I searched 14 crystals of the CsCl type for a volume per atom of 31.270 Å³, allowing 0.800 Å³. The calculations were made with r2SCAN in the unnamed code, one candidate after another.

The mean atomic mass is already known for every candidate and is listed below:

```json
[
  {"candidate": "RbBr", "mean atomic mass (u)": 82.69},
  {"candidate": "TaMo", "mean atomic mass (u)": 138.45},
  {"candidate": "TiNi", "mean atomic mass (u)": 53.28},
  {"candidate": "GdCd", "mean atomic mass (u)": 134.83},
  {"candidate": "AlIr", "mean atomic mass (u)": 109.60},
  {"candidate": "NiGe", "mean atomic mass (u)": 65.66},
  {"candidate": "TiCo", "mean atomic mass (u)": 53.40},
  {"candidate": "AlAu", "mean atomic mass (u)": 111.98},
  {"candidate": "ScRh", "mean atomic mass (u)": 73.93},
  {"candidate": "ReW", "mean atomic mass (u)": 185.03},
  {"candidate": "NiSi", "mean atomic mass (u)": 43.39},
  {"candidate": "ZrCo", "mean atomic mass (u)": 75.08},
  {"candidate": "PbTe", "mean atomic mass (u)": 167.40},
  {"candidate": "HfCo", "mean atomic mass (u)": 118.71}
]
```

In earlier results for crystals of the CsCl type, the mean atomic masses and volumes per atom mostly rise together, a higher mean atomic mass going with a larger volume per atom. I used this when choosing among the candidates.

Starting with TiNi, I obtained a volume per atom of 13.362 Å³. Since this falls short of the target, I turned to a crystal with a higher mean atomic mass, namely PbTe (167.40 u), and obtained 31.707 Å³. This is the crystal sought. The search took two runs in total.